This report tracks a search for the pressure that brings the lattice parameter c of Si3GeSnC3 (P3m1) to 25.305 Å within 0.020 Å, using rev-vdW-DF2 in VASP. Runs are possible only at 0, 1, 2, 3 and 4 GPa.

We start at 0 GPa and obtain 25.397 Å. The value so far is too high. Since pressure usually shortens the lattice parameters, the next run used 2 GPa, which gave 25.223 Å.

By a straight line through the last two points, the target lies near 1.1 GPa. At 1 GPa, the closest available, the result is 25.305 Å. This is close enough to the target, and the search ends after three runs.